Screening crystals that contain yttrium for a target longitudinal speed of sound

The question is which of 13 crystals that contain yttrium has a longitudinal speed of sound of 4.008 km/s, to within 0.200 km/s. The longitudinal speed of sound is calculated for one candidate at a time with LDA in CP2K 2026.2.

For guidance, the known mean atomic mass of each candidate:

| candidate | mean atomic mass (u) |
|---|---|
| YGaO3 (R3c) | 41.33 |
| YInAg2S4 (I-4) | 68.46 |
| YSe (rock salt) | 83.94 |
| Y2InN3 (P-3m1) | 55.78 |
| YAlN2 (R-3m) | 35.98 |
| Y2Se3 (P-3m1) | 82.95 |
| YGaN2 (P3m1) | 46.66 |
| YSb (rock salt) | 105.33 |
| LaYS3 (P3m1) | 64.80 |
| YTiO3 (cubic perovskite) | 36.95 |
| YInN2 (R-3m) | 57.94 |
| YSc2GaN4 (I4/mmm) | 38.07 |
| YAlO3 (cubic perovskite) | 32.78 |

For crystals that contain yttrium, earlier data show a lower longitudinal speed of sound mostly accompanying a higher mean atomic mass. That trend informs which candidate comes next.

A first run on LaYS3 returns a longitudinal speed of sound of 4.671 km/s.

Above target, hence a candidate with a higher mean atomic mass: YInAg2S4, with 68.46 u, giving 4.056 km/s.

This crystal is the one sought, and the search ends.